Our question concerns Sr2HfTiO6 (Amm2): for which biaxial strain in the (100) plane is its mean nearest-neighbour distance equal to 2.091 Å, within a tolerance of 0.001 Å? We answer it by calculation, using the unnamed plane-wave code with r2SCAN. It should be kept in mind that runs are possible at -3, -1.5, 0, +1.5 and +3 % and at no other settings.

We begin at 0 % and obtain 2.078 Å. We are below the target, and from one result we cannot yet tell the direction. We therefore calculate at +1.5 % as well, with the result 2.072 Å. The last two runs define a straight line, which crosses the target at approximately -3.3 %. At the nearest available setting, -3 %, we obtain 2.091 Å. The value agrees with the target of 2.091 Å within the tolerance, which concludes the search after three runs.